Search over pressure for a set lattice parameter c of LaInSb (I4_1md)

The question is which pressure brings the lattice parameter c of LaInSb (I4_1md) to 19.73 Å, within 0.02 Å. Calculations with PBE in VASP 6.6.1 answer it. Runs are possible only at 0, 0.5, 1, 1.5 and 2 GPa.

The search starts at 1 GPa. The result is 19.87 Å. The value so far is too high. It is known that pressure usually shortens the lattice parameters. This points to 1.5 GPa. The run there gave 19.78 Å.

The linear estimate from the last two runs is about 1.78 GPa. The closest setting on offer is 2 GPa. The result is 19.70 Å. The search finds no suitable setting. 1.5 GPa and 2 GPa are adjacent, and 19.73 Å lies between their results. Both miss the tolerance. The best of the two is 2 GPa, at 19.70 Å. A linear estimate places the target at about 1.81 GPa.